The question here is at which strain along [001] under uniaxial stress the band gap of Al5Ga3As8 (Cm) reaches 1.09 eV, within 0.01 eV. We answer it with WC calculations in SIESTA. Structural relaxation was done beforehand with r2SCAN. We can run the calculation at 0, +0.75, +1.5 and +2.25 %, and at no other setting.

At +1.5 %, the first calculation gives 0.98 eV.

Since the result is too low and the direction is not yet known, a second run follows at 0 %, giving 1.09 eV.

This meets the target of 1.09 eV within the tolerance, so no further runs are needed.